Screening of crystals of four elements for a specified shear modulus

The task is to find which of 14 crystals of four elements has a shear modulus of 156.8 GPa, to within 4.0 GPa. The shear modulus is calculated for one candidate at a time with SevenNet-l3i5 in SevenNet. For each candidate, the volume per atom from previous calculations is tabulated below.

```
candidate             volume per atom (Å³)
NdFeCoGe2 (I-4m2)                     16.8
LaYNb2O8 (P2)                         13.4
Si6GeSnO16 (Immm)                      8.7
MgSc6CdC2 (Fm-3m)                     19.2
ZnHgSeS (R3m)                         25.3
SrZnAlSi2 (P3m1)                      22.8
LiMn4CuS8 (F-43m)                     16.6
Li2NbAsO6 (R3)                        10.8
HfCoNiSi2 (I-4m2)                     13.5
Ba2CeNbO6 (P4/mmm)                    16.3
Ba3Zr2HfO9 (P-3m1)                    15.2
Al5GaSb5As (Pm)                       29.1
Mg2ZnSnO4 (Cmmm)                      11.7
Hf3Ta3Al6C10 (P-3m1)                  11.6
```

Among crystals of four elements, a larger volume per atom has generally gone with a lower shear modulus in earlier results, and the search is steered accordingly.

The first candidate is Ba2CeNbO6, with a shear modulus of 58.8 GPa.

Next comes Si6GeSnO16, chosen for its smaller volume per atom of 8.7 Å³ because the last result was too low, and it yields 158.5 GPa.

The result lies within tolerance of the target of 156.8 GPa, so the search closes with this crystal.